The question is which strain along [11-20] under uniaxial stress gives TiSn2Se4S2 (P3m1) a uniaxial stress of -0.98 GPa, with a tolerance of 0.20 GPa. Runs with PBE+D3(BJ) in GPAW settle it. The setting must come from the list -2, -1, +1 and +2 %, as these are the only values at which a run is possible.

The first run, at -2 %, gives -2.29 GPa.

So far the value is too low. Given that more stretching needs more tensile stress, the search turns to -1 %, where the calculation yields -1.11 GPa. The value falls within the tolerance, which concludes the search.